# Finding the right pressure for a target density of NbWSi3Ge (Cm)

We want to find the pressure at which NbWSi3Ge (Cm) has a density of 8.47 g/cm³, to within 0.02 g/cm³. The calculations use r2SCAN in VASP. Only the settings 0, 2, 4 and 8 GPa can actually be computed here.

Our first calculation is at 8 GPa, and it gives 8.66 g/cm³. The current value is too high. From physics, pressure raises the density, so the search moves on to 2 GPa. The result is 8.42 g/cm³. Going by a straight line through the two latest runs, the target sits at about 3.3 GPa. We run at 4 GPa and obtain 8.50 g/cm³. There is no setting that meets the target. It lies between the results for 2 GPa and 4 GPa, and neither is close enough. We keep 4 GPa as the closest, with 8.50 g/cm³, and note that a linear interpolation gives about 3.3 GPa for 8.47 g/cm³.